Among 11 crystals that contain gallium, we want one with a formation energy of −1.7296 eV/atom, give or take 0.0900 eV/atom. The calculations use vdW-DF-cx in SIESTA and treat one candidate per run. The table below lists the volume per atom of every candidate, as known from earlier calculations.

```
candidate,volume per atom (Å³)
GaInSbAs (Cm),29.26
ScGa2InO6 (R3),11.16
GaCuBr4 (C2/m),24.78
LaGaGe (I4_1md),23.09
Ga4SbAs2P (R3m),24.37
AlGaO3 (R32),9.34
LiGaGe (half-Heusler),18.31
MgAlGaO4 (Imma),10.26
GaInO3 (C2/m),11.85
TiGa3O6 (R3),10.27
ScGaN2 (R-3m),10.51
```

For crystals that contain gallium, earlier results suggest that the formation energy is mostly higher when the volume per atom is larger. The choice of candidates follows this trend.

First up is GaInSbAs, with a result of −0.1195 eV/atom. Too high, so we choose a smaller volume per atom. The next candidate is LiGaGe (18.31 Å³), which gives −0.2868 eV/atom. The target lies below this result, so the search continues with AlGaO3, which has a smaller volume per atom of 9.34 Å³. It yields −2.5893 eV/atom. Fitting a straight line to the last two results places the target at a volume per atom of about 12.69 Å³. GaInO3, at 11.85 Å³, is the closest of those left, and its result is −1.7360 eV/atom. This crystal therefore meets the target of −1.7296 eV/atom, and the search is complete after four runs.